**Picking one of the crystals of four elements by its minimum direct gap**

Task: which of 10 crystals of four elements has a minimum direct gap of 1.060 eV, within 0.100 eV? We calculate the minimum direct gap with PBE in VASP 6.6.1, one candidate at a time. The table below shows the formation energy for each candidate. These values come from earlier calculations.

```
candidate    structure  formation energy (eV/atom)
Rb2Cd2I3Cl3      P-4m2                       −1.20
SrHgPBr           Pmm2                       −0.89
YTaSi2O8           I-4                       −2.90
ScGa3In4N8          Pm                       −0.27
GaBSbP             R3m                       −0.04
ScAlGa2N4         P3m1                       −0.94
HfSi4GeN8          R3m                       −0.73
Y2SiGeO7            Pm                       −2.92
ScAlCu2O4        P-3m1                       −2.16
KAs4BrO6        P6/mmm                       −1.34
```

Which candidate comes next? For crystals of four elements, earlier results help. A higher formation energy there mostly means a smaller minimum direct gap. The first candidate is YTaSi2O8. The calculation gives 3.441 eV. The result is too high, so we go to a higher formation energy. The next candidate is ScAlGa2N4 (formation energy −0.94 eV/atom). We get 2.354 eV. This is too high. So we pick a crystal with a higher formation energy: GaBSbP, with −0.04 eV/atom. It gives 1.074 eV. So this crystal is the one we wanted. We stop.